My aim was to find the share of Br replaced by Cl for which the density of CsPbBr3 (cubic perovskite) comes to 4.612 g/cm³ with an accuracy of 0.030 g/cm³. I did this with LDA in VASP 6.6.1. My calculations are limited to the settings 0, 33.3, 66.7 and 100 %.

At 33.3 %, where I began, the value came out as 4.794 g/cm³. The first result was too high. To see which direction would bring it down, I also calculated at 0 % and got 4.970 g/cm³. A linear estimate from the last two runs put the target at about 68 %. I could not use that value exactly, so I ran 66.7 % instead and obtained 4.596 g/cm³. I reached the target at 66.7 % with a value of 4.596 g/cm³, after three runs.